# Determination of the pressure at which SrZrAl2O6 (I-42m) attains a target volume per atom

The question addressed was at which pressure the volume per atom of SrZrAl2O6 (I-42m) attains 9.6 Å³, within 0.1 Å³. It was answered by PBEsol calculations performed with VASP. Runs are available at 0, 2.5, 5 and 10 GPa only.

At 0 GPa, a value of 10.1 Å³ was obtained in the first run. A value that is too high has been obtained up to this point. Since pressure lowers the volume per atom, the setting 5 GPa is selected next, and the result is 9.9 Å³. Drawing a straight line through the last two points yields about 12.5 GPa for the target. The next run was therefore performed at 10 GPa, giving 9.6 Å³. The target of 9.6 Å³ is thus met within the tolerance, and the search is ended after three runs.